## On the share of Hf replaced by W required for a given mean nearest-neighbour distance in HfO2 (P2_1/c)

The question addressed here is what share of Hf replaced by W gives HfO2 (P2_1/c) a mean nearest-neighbour distance of 2.0708 Å, allowing a deviation of 0.0020 Å. It is answered by calculations with PBE in the unnamed plane-wave code. The setting may take the values 0, 25, 50, 75 and 100 % and no others.

A first calculation at 50 % gives a value of 2.0573 Å.

Being below the target, the first value does not by itself indicate how to proceed, so 25 % is tried next and gives 2.0698 Å.

This value meets the target within the tolerance, and the search is therefore complete.